I looked for a crystal among 9 crystals of space group P3m1 with a mean nearest-neighbour distance of 2.527 Å, give or take 0.020 Å. Each candidate was calculated in turn with PBE+D3(BJ) in SIESTA 5.4.2. For each candidate the mean atomic mass is already known and given here.

| candidate | mean atomic mass (u) |
|---|---|
| ZnCdSe2 | 83.9 |
| Ga2CS | 45.9 |
| MgHg3Te2S2 | 118.2 |
| Al2CS | 24.5 |
| Cd2TeS | 96.1 |
| LaLuO3 | 72.4 |
| MgZnO2 | 30.4 |
| GaInP2 | 61.6 |
| In2CS | 68.4 |

Among crystals of space group P3m1, a higher mean atomic mass has mostly gone with a larger mean nearest-neighbour distance in earlier results, so I let that guide which candidate to try.

The search starts at Al2CS, whose mean nearest-neighbour distance is 2.040 Å. To bring the value up I chose ZnCdSe2, with a higher mean atomic mass (83.9 u). It gives 2.520 Å. This crystal is the match, and the search is finished after two runs.